At which pressure does the mean nearest-neighbour distance of GaRu (CsCl type) come to 2.571 Å, within 0.001 Å? Calculations with PET-MAD-S 1.6 in UPET 0.3.1 are used to answer this. Results can be obtained for 0, 1.5, 3, 4.5 and 6 GPa, and for no setting in between or beyond.

A first run at 0 GPa yields 2.597 Å. The next run uses 1.5 GPa and gives 2.590 Å. It was chosen because the value so far is too high and pressure usually brings the atoms closer together. A linear estimate based on the last two runs gives roughly 5.6 GPa. The next run uses 6 GPa, nearest to that, and yields 2.571 Å. The value falls inside the tolerance, which ends the search.